To determine at which biaxial strain in the (001) plane the maximum atomic spin moment of Ti3CoRuMo (P4mm) comes to 0.60 μB (within 0.01 μB), we performed a series of PBE calculations with GPAW 26.7.0. Runs can be carried out only at -1, -0.5, 0, +0.5 and +1 %, with no intermediate settings.

The search starts at 0 % with a result of 0.57 μB. This is too low, and since a single run does not show which direction to take, a second run was made at +1 %, giving 0.63 μB.

From a straight line through the last two points, the target should lie at roughly +0.50 %. The run at +0.5 %, the nearest setting available, yields 0.60 μB. This agrees with the target of 0.60 μB within the tolerance, and the search therefore ends here.

Each of the runs mentioned above appears in the table below, which preserves the order of execution.

```
strain (%),max. spin moment of an atom (μB)
0,0.57
1,0.63
0.5,0.60
```